Which of 15 crystals that contain sulfur had a band gap of 0.603 eV, within 0.060 eV? To find out, we calculated the band gap of one candidate at a time, using PBE in CP2K 2026.2. Before these calculations, the crystal structures had been relaxed with r2SCAN.

We already had the mean atomic mass of all candidates, as shown in the table below.

| candidate | mean atomic mass (u) |
|---|---|
| Cd6TeSe2S3 (Cm) | 88 |
| LaSO (Cmce) | 62 |
| Zr2HfPb3S9 (Cmmm) | 85 |
| Si2GeSnS8 (P3) | 42 |
| La3AgSnS7 (P6_3) | 72 |
| GeSb2Te2S2 (I-4m2) | 91 |
| Sn4Te2SeS (Pm) | 105 |
| WMoS2O2 (Cmmm) | 63 |
| Zn3Se2S (Cmc2_1) | 64 |
| InAgS2 (I-42d) | 72 |
| GaCuS2 (I-42d) | 49 |
| HgS (P6_3mc) | 116 |
| Hg5Te2S3 (R3m) | 135 |
| MgHg3S4 (Pm) | 94 |
| NbRe3Te4S4 (R3m) | 108 |

Among crystals that contain sulfur, a higher mean atomic mass had mostly gone together with a smaller band gap in earlier results. This pattern helped us decide which candidate to try.

The first candidate was NbRe3Te4S4, and its band gap came out as 0.000 eV.

We were below the target. Following the rule of thumb, we tried Zr2HfPb3S9, whose mean atomic mass of 85 u is lower. The result was 0.662 eV.

The value lay within the tolerance, so this crystal was the one, and the search was complete after two runs.